Here we search for the pressure at which the lattice parameter a of K2Te (antifluorite) equals 7.71 Å to within 0.03 Å, using PBEsol in Quantum ESPRESSO. The settings we can compute are limited to 0, 1.5, 3 and 4.5 GPa.

The starting point is 4.5 GPa, with a result of 7.56 Å.

With the value too low at this point, the physics helps: pressure usually shortens the lattice parameters. Following that, the next setting is 3 GPa, which gave 7.69 Å. That is inside the tolerance for a target of 7.71 Å, so we stop after two runs.